This search looks for the biaxial strain in the plane normal to [001] at which the pressure of AlN (wurtzite) comes to 3.42 GPa, within 0.90 GPa, using r2SCAN in the unnamed plane-wave code. We can run calculations only at -2.97, -0.89, -0.22, +0.63, +0.66 and +2.36 %.

A first run at +0.66 % returns −2.09 GPa. The current result is too low, and stretching a crystal lowers the pressure in it. The next run therefore uses −0.89 % and yields 3.01 GPa. This value falls within the tolerance, and the search concludes.